For Ba2TiSnO6 (Fm-3m), we seek the strain along [110] under uniaxial stress at which the mean nearest-neighbour distance comes to 2.145 Å within 0.002 Å, using PBEsol calculations in VASP. Calculations are available only at -4.5, -3, -1.5 and 0 %, so the answer must be chosen from these settings.

A first calculation at 0 % yields 2.160 Å. The value so far is too high. Since stretching a crystal usually moves its atoms apart, the next run uses -3 %, which gives 2.132 Å. A straight line through the last two runs reaches the target near -1.6 %. The nearest available setting, -1.5 %, gives 2.146 Å. The target of 2.145 Å is thereby reached within the tolerance, after three runs in total.

For reference, the runs described above are listed below in the order of execution.

| strain (%) | mean nearest-neighbour distance (Å) |
|---|---|
| 0 | 2.160 |
| -3 | 2.132 |
| -1.5 | 2.146 |